Calculations with PBEsol in VASP 6.6.1 are used to find the biaxial strain in the (001) plane at which the in-plane stress of MgCdSn2O6 (Pmn2_1) comes to -2.386 GPa, within 0.400 GPa. Runs are possible at -1.5, -0.75, +0.75 and +1.5 % and at no other settings.

A first run was made at +1.5 %, giving 4.192 GPa. The result so far is too high. Given that more stretching needs more tensile stress, the appropriate next setting is +0.75 %, and the value obtained with it is 2.175 GPa. A linear estimate from the last two runs places the target near -0.95 %. The closest available setting is -0.75 %, where -2.318 GPa was obtained. This agrees with the target of -2.386 GPa within the tolerance. The search is therefore completed, after three runs.